Tuning the maximum zone-centre phonon frequency without LO shift of AlRu (CsCl type) by pressure

Here we look for the pressure at which the maximum zone-centre phonon frequency without LO shift of AlRu (CsCl type) equals 356.99 cm⁻¹, within 2.00 cm⁻¹, based on PET-MAD-S 1.6 calculations in UPET. Runs are available only at the following settings: 0, 3, 6 and 12 GPa.

The first calculation is done at 0 GPa and comes out at 320.14 cm⁻¹. Since the first value, taken at one end of the available settings, was too low, the remaining candidates all lie on a single side. Next comes 6 GPa, and it gives 339.61 cm⁻¹. A linear estimate based on the last two runs suggests 11.4 GPa. Since 12 GPa is the nearest setting available, that is where the next run goes. It gives 357.10 cm⁻¹. With 357.10 cm⁻¹ at 12 GPa, the target of 356.99 cm⁻¹ is met, after three runs in total.